## Exercise: tuning the band gap of ZrS2 (CdI2 type) through the biaxial strain in the (0001) plane

The task is to find the biaxial strain in the (0001) plane that brings the band gap of ZrS2 (CdI2 type) to 1.760 eV, within 0.005 eV. Each run is a calculation with B3LYP in Quantum ESPRESSO 7.5. The crystal structures were relaxed beforehand with PBE+D3(BJ). The calculations are limited to the settings -1.5, -1, -0.5 and 0 %.

A first calculation at −1 % yields 1.722 eV. The result is below the target. To learn which way the value moves, we run at −1.5 %. This gives 1.685 eV.

The linear estimate is −0.49 %. Of the available settings, −0.5 % is nearest. It yields 1.757 eV. This lies within the tolerance, so we are done.